The aim is to find, among 14 crystals that contain phosphorus, one whose minimum direct gap comes to 2.07 eV, within 0.09 eV. I ran AM05 in Elk for one candidate at a time. The structures used here had already been relaxed with PBEsol.

Each candidate is listed below with its mean atomic mass, known in advance.

| candidate | structure | mean atomic mass (u) |
|---|---|---|
| AlInAsP | P3m1 | 62 |
| GaInP2 | P-4m2 | 62 |
| MgSiP2 | I-42d | 29 |
| Al2BP3 | I-4m2 | 26 |
| GaAlP2 | P3m1 | 40 |
| In2AsP | P-4m2 | 84 |
| Ga2AsP | P-4m2 | 61 |
| Li3P | P6_3/mmc | 13 |
| BP | wurtzite | 21 |
| LiZnP | half-Heusler | 34 |
| In4SbP3 | I-42m | 84 |
| AlGa2AsP2 | P3m1 | 51 |
| AlP | wurtzite | 29 |
| Ga3InP4 | P-4m2 | 56 |

In my earlier results for crystals that contain phosphorus, those with a higher mean atomic mass mostly have a smaller minimum direct gap. I used this to guide the choice, but only within crystals that contain phosphorus.

1. For the first candidate, In4SbP3, I obtained 0.24 eV.
2. That is too low, so I moved to a crystal with a lower mean atomic mass: Al2BP3, at 26 u. It gave 0.93 eV.
3. Since the result was too low, the next candidate needed a lower mean atomic mass. I chose Li3P, with 13 u, and got 2.05 eV.

That matches the target of 2.07 eV within the tolerance, which makes this crystal the one sought. The search took three runs.